This section follows a search through 11 films that contain oxygen for an electron affinity of 3.9 eV, with a tolerance of 0.1 eV, where each candidate was calculated in turn with PW91 in SIESTA 5.4.2. The calculations start from structures that had already been relaxed with PBE.

The table below lists the band gap of each candidate, as known from earlier calculations.

| candidate | crystal structure | film | band gap (eV) |
|---|---|---|---|
| Mg5ZnO6(100) | C2/m | 9.0 Å | 1.7 |
| ZnBeO2(11-20) | P3m1 | 4.5 Å | 2.8 |
| HfGeO4(100) | Cmmm | 13.2 Å | 0.9 |
| Lu2Si2O7(110) | C2/m | 10.6 Å | 4.2 |
| LaAlO3(100) | I4/mcm | 10.8 Å | 3.7 |
| LiAlO2(001) | P4_12_12 | 4.7 Å | 3.5 |
| NbBO4(110) | I4_1/amd | 6.7 Å | 2.6 |
| BaAu2PbO4(010) | C2/m | 7.6 Å | 0.2 |
| Ga2O3(100) | C2/m | 18.2 Å | 1.9 |
| Ta2O5(010) | Pmmn | 19.7 Å | 1.0 |
| CsClO3(100) | Pmn2_1 | 9.8 Å | 5.2 |

Earlier results for films that contain oxygen show that those with a larger band gap mostly have a smaller electron affinity, and this guided the choice of candidates.

The first candidate is HfGeO4(100), whose electron affinity comes out as 6.9 eV. Being too high, the result leads to LaAlO3(100), a candidate with a larger band gap of 3.7 eV. Its calculation gives 2.4 eV. Drawing a straight line through the last two points gives a band gap of roughly 2.8 eV for the target, and the nearest remaining candidate, ZnBeO2(11-20) (2.8 eV), yields 3.4 eV. A linear estimate based on the last two results suggests a band gap of about 2.3 eV. The nearest remaining candidate is NbBO4(110), at 2.6 eV, with a result of 5.2 eV. Taken together, the results so far and the rule guiding the search place the sought crystal at a band gap between 2.6 eV and 2.8 eV. None of the untried candidates falls in that interval, so the search ends here without a match. The nearest result was that of ZnBeO2(11-20), at 3.4 eV.